## Search for a target elastic constant C13 among crystals of two elements

Which of 10 crystals of two elements comes to an elastic constant C13 of 52 GPa, within 3 GPa, was determined through successive PBE calculations in the unnamed plane-wave code, one candidate per run.

Earlier calculations give the volume per atom for each candidate, as shown below.

| candidate | volume per atom (Å³) |
|---|---|
| GeSn (wurtzite) | 29.956 |
| WSi2 (P6_422) | 13.615 |
| Sn3P4 (P6_3/m) | 30.247 |
| CdS (wurtzite) | 26.040 |
| GeO2 (P4_12_12) | 15.813 |
| Si3Ge (P-4m2) | 21.170 |
| Si3Sn (P-4m2) | 23.891 |
| Si5Sn (P3m1) | 22.757 |
| NbPb2 (P6_222) | 23.698 |
| Y2O3 (R-3c) | 14.778 |

The choice was guided by earlier results for crystals of two elements, in which a larger volume per atom usually accompanied a lower elastic constant C13.

The initial candidate, GeSn, has a calculated elastic constant C13 of 18 GPa. The result lies below the target, and the search moves to a smaller volume per atom. For Si3Sn (23.891 Å³) the calculation yields 46 GPa. According to a linear estimate, the target corresponds to a volume per atom of about 22.591 Å³. The candidate closest to this among those left is Si5Sn (22.757 Å³), with a result of 34 GPa. For Si5Sn, the value went in the opposite direction to that expected, so the volume per atom alone does not determine the outcome. As the value is below the target, Si3Ge is chosen next for its smaller volume per atom of 21.170 Å³, and it gives 51 GPa. This crystal is therefore the one that was sought, and the search ended there.